For TiIr3O8 (Cmmm), the strain along [001] under uniaxial stress is varied until the uniaxial stress is -3.099 GPa within 0.700 GPa. All runs use PBEsol in VASP 6.6.1. Runs are possible only at the following settings: -2, -1, +1 and +2 %.

The search starts at -2 %, with a result of -6.595 GPa.

The current value is too low. It is known that more stretching needs more tensile stress. The next setting is therefore -1 %, giving -3.394 GPa.

The result is within the tolerance, and the search stops.